At which biaxial strain in its plane does the band gap of Ga4Se3S (single layer) reach 2.06 eV, within 0.02 eV? I answer this with PBEsol calculations in GPAW. Calculations can be run at -1, -0.5, 0, +0.5 and +1 %, but not at values in between or beyond these.

The first run, at 0 %, gives 2.15 eV. This is too high. To learn which way to move, I run a second point at −0.5 %, which gives 2.25 eV. A linear estimate from the last two runs puts the target near +0.45 %, so I run at +0.5 %, the closest setting available. It gives 2.05 eV. With that, the target is met and no further runs are needed.